Strain along [110] under uniaxial stress required for a given minimum direct gap of Li3Sb (Fm-3m)

Question: at which strain along [110] under uniaxial stress does the minimum direct gap of Li3Sb (Fm-3m) reach 2.19 eV, within 0.01 eV? Calculations with PBE in CP2K are used to answer it. For this search, runs are limited to -1.6, -0.8, 0, +0.8 and +1.6 %.

At -0.8 %, the first calculation yields 2.26 eV.

Above target. To find the direction, the next run is made at 0 %, which gives 2.24 eV.

A straight line through the last two runs reaches the target at about +2.00 %. The nearest available setting is +1.6 %, which gives 2.14 eV.

The last two runs define a straight line that meets the target at about +0.80 %. At +0.8 %, the nearest setting available, the result is 2.19 eV.

With this result inside the tolerance of the target, the search is complete.